At which biaxial strain in the (110) plane does the strain normal to the plane of Sr2NbRuO6 (P4/mmm) reach −1.3 %, to within 0.1 %? Calculations with PBE in VASP 6.6.1 are used to find out. A run may be requested at -1.6, -0.8, +0.8 and +1.6 %, but not at any other setting.

A first calculation at +0.8 % yields −0.6 %.

So far the result is too high. Given that a crystal that is stretched in a plane usually gets thinner across it, the setting on the side indicated is +1.6 %, and it yields −1.3 %. That is close enough to the target to count, and the search ends here.